The search is among 11 crystals of space group P-4m2. The target is a basal-plane lattice thermal conductivity at 300 K of 18 W/(m K), within 3 W/(m K). Calculations are made singly, with PET-MAD-S 1.6 in UPET 0.3.1.

For each candidate, Debye temperature has already been calculated. The results are given in the table.

| candidate | elastic Debye temperature (K) |
|---|---|
| AlInAs2 | 290 |
| TiSiC2 | 705 |
| MgCdSe2 | 217 |
| GaAlP2 | 467 |
| ScInN2 | 418 |
| Si3Ge | 490 |
| AlInP2 | 370 |
| MgHgSe2 | 182 |
| YGaN2 | 389 |
| InBN2 | 613 |
| MgZnSe2 | 266 |

For crystals of space group P-4m2, earlier results indicate that Debye temperature and basal-plane lattice thermal conductivity at 300 K mostly rise together. The candidates are chosen with this in mind.

The first choice is ScInN2, with a result of 72 W/(m K). The value is too high. The next candidate, MgCdSe2, has a lower Debye temperature (217 K). For it, 9 W/(m K) is obtained. By a linear estimate, a Debye temperature of about 246 K is needed. The closest remaining candidate is MgZnSe2 (266 K). The result is 18 W/(m K). With this crystal, the search is complete after three runs.